The share of N replaced by C is sought at which Nb2N (P-31m) has a lattice parameter c of 5.002 Å, within 0.002 Å, using calculations with optB88-vdW in SIESTA. No settings other than 0, 33.3, 66.7 and 100 % were accessible to the calculations.

A first calculation at 66.7 % gives 4.967 Å. This is too low, and a single run does not show which way to go, so a second run is made at 100 %. It gives 4.961 Å. The direction was wrong, so 33.3 %, on the other side, is tried next. It gives 4.979 Å.

The target lies further on, and the run at 0 % yields 5.003 Å. This falls within the tolerance, which concludes the search. An interpolation between the runs places exactly 5.002 Å at about 1.4 %.